I want to find the biaxial strain in the (001) plane at which the density of PtRhW6 (P4/mmm) reaches 18.478 g/cm³, within 0.020 g/cm³, using MACE-MPA-0 calculations in MACE 0.3.16. I can only run the calculations at -2, -1, 0, +1 and +2 %.

The first run, at 0 %, gives 18.638 g/cm³.

So far the result is too high. I know that stretching a crystal usually lowers its density, so the next setting to try was +1 %. It gave 18.542 g/cm³.

A straight line through the last two runs reaches the target at about +1.7 %. The nearest setting available is +2 %, which gives 18.465 g/cm³.

That matches 18.478 g/cm³ within tolerance. Done.